The task is to find the biaxial strain in the (0001) plane at which Sn4TeS7 (P3m1) has a volume per atom of 24.0 Å³, allowing a deviation of 0.1 Å³. To do so, we perform calculations with r2SCAN+D3(BJ) in the unnamed code. In the present case, a calculation can be run at -1.5, 0, +1.5 and +3 % only.

A first calculation is made at +1.5 %. The result is 24.9 Å³. Our result is too high, and we use what is known to decide the next step. As stretching a crystal usually gives it more volume, the appropriate setting is -1.5 %. With it we obtain 24.0 Å³. This is within the tolerance of the target, so the search ends here after two runs.